# Search over pressure for a prescribed lattice parameter b of Ge3SnSe2S2 (Imm2)

The question is at which pressure the lattice parameter b of Ge3SnSe2S2 (Imm2) equals 5.727 Å, to within 0.008 Å. It is answered by PBE calculations carried out in CP2K. Runs are available only at the following settings: 0, 0.5, 1 and 2 GPa.

Run 1, at 0 GPa: 5.745 Å. As pressure usually shortens the lattice parameters, a value that is too high indicates on which side to continue. The next run uses 0.5 GPa and yields 5.704 Å. 0 GPa and 0.5 GPa are neighbouring settings, and the target of 5.727 Å lies between their results. Neither result is within the tolerance. The closer one is obtained with 0 GPa: 5.745 Å. Linear interpolation between the two results reaches the target at about 0.22 GPa.